HfTi3O8 (P3m1): share of Ti replaced by Sn needed for a given mean nearest-neighbour distance

At which share of Ti replaced by Sn does the mean nearest-neighbour distance of HfTi3O8 (P3m1) reach 1.869 Å, within 0.005 Å? PBEsol calculations in GPAW answer this. The entries for this crystal cover 0, 33.3, 66.7 and 100 % and no other settings.

The search begins at 33.3 % with a result of 1.834 Å.

Since the result falls short of the target and a single run cannot show the direction, 66.7 % is tried next. The result is 1.870 Å. With this run the target of 1.869 Å is reached within the tolerance, after two runs in all.